For Te (P3_121), a mean nearest-neighbour distance of 2.824 Å is targeted, with a tolerance of 0.001 Å. The strain along [0001] under uniaxial stress is varied, and each setting is calculated with r2SCAN in the unnamed plane-wave code. Runs could be carried out at -1, -0.5, 0, +0.5 and +1 % and at no other setting.

The search begins at 0 %, which gives 2.826 Å. The value obtained so far was too high. It is known that stretching a crystal usually moves its atoms apart. The next run therefore used −1 %, on the side this points to. It gave 2.821 Å.

Drawing a straight line through the last two points places the target near −0.40 %. At −0.5 %, the nearest setting, the result is 2.824 Å. With 2.824 Å at −0.5 %, the target is reached. This took three runs.